The number of layers at which MoTeSe (P-3m1) reaches a target band gap

The question is which number of layers gives MoTeSe (P-3m1) a band gap of 1.99 eV, within 0.06 eV. It is answered by calculations with GLLB-SC, carried out in GPAW. All crystal structures were relaxed beforehand with PBE+D3(BJ). Calculations are available only at the following settings: 1, 2, 3 and 4 layers.

The search begins at 3 layers, which gives 0.73 eV. That falls short of the target, but one point alone does not indicate which way to go. A second run at 1 layer gives 1.95 eV. The result agrees with the target of 1.99 eV within the tolerance, so the search stops here.